The task: find the biaxial strain in the (11-20) plane at which GeSiC2 (R3m) has a density of 4.582 g/cm³, give or take 0.008 g/cm³. Each trial is a PBEsol calculation run in VASP. The available settings are limited to -1, -0.5, 0, +0.5 and +1 %.

Our first try is at 0 %, and it comes out at 4.662 g/cm³. With the result too high, we use a piece of physics: stretching a crystal usually lowers its density. That puts the next setting at +0.5 %, and the calculation gives 4.623 g/cm³.

The last two runs define a straight line that meets the target at around +1.03 %. At +1 %, the closest setting, we get 4.584 g/cm³. The result falls within the tolerance, so the search is finished after three runs.